### Finding a crystal with a given minimum direct gap among sheets that contain selenium

Which of 15 sheets that contain selenium has a minimum direct gap of 1.105 eV, within 0.060 eV? Calculations in GPAW 26.7.0 with WC answer this, one candidate after another.

Earlier calculations give the mean nearest-neighbour distance of each candidate. The table lists them.

| candidate | mean nearest-neighbour distance (Å) |
|---|---|
| WTeSe | 2.595 |
| In2SeS | 2.578 |
| In6TeSe3S2 | 2.606 |
| PdSe2 | 2.408 |
| Cd2SeS | 2.665 |
| Ga2SeS | 2.407 |
| WMoTeSe3 | 2.553 |
| SnSe2 | 2.710 |
| Sn2SeS | 2.619 |
| ZrPtSnSe6 | 2.565 |
| MoTeSe | 2.588 |
| GeSb2Te3Se | 2.915 |
| Ga6TeSe3S2 | 2.431 |
| Al2SeS | 2.383 |
| Tl2Se | 2.984 |

Earlier results for sheets that contain selenium show a pattern. Those with a larger mean nearest-neighbour distance mostly have a smaller minimum direct gap. This guides our choice among them. The first candidate is PdSe2. Its minimum direct gap comes out at 1.478 eV. This is above the target. A larger mean nearest-neighbour distance should help. WMoTeSe3 has a mean nearest-neighbour distance of 2.553 Å, and its result is 1.353 eV. This result is too high. A crystal with a larger mean nearest-neighbour distance is tried next. That is In6TeSe3S2, with a mean nearest-neighbour distance of 2.606 Å. It gives 1.847 eV. With In6TeSe3S2, the value moved the wrong way. The rule of thumb does not hold here. The mean nearest-neighbour distance alone does not decide the result. We continue. Since the result is too high, the next candidate has a larger mean nearest-neighbour distance. It is GeSb2Te3Se, whose mean nearest-neighbour distance is 2.915 Å. The calculation gives 0.469 eV. A straight line through the last two results puts the target at a mean nearest-neighbour distance of about 2.772 Å. Among the remaining candidates, SnSe2 comes nearest, at 2.710 Å. It gives 1.101 eV. The value meets the target of 1.105 eV. The search ends with this crystal.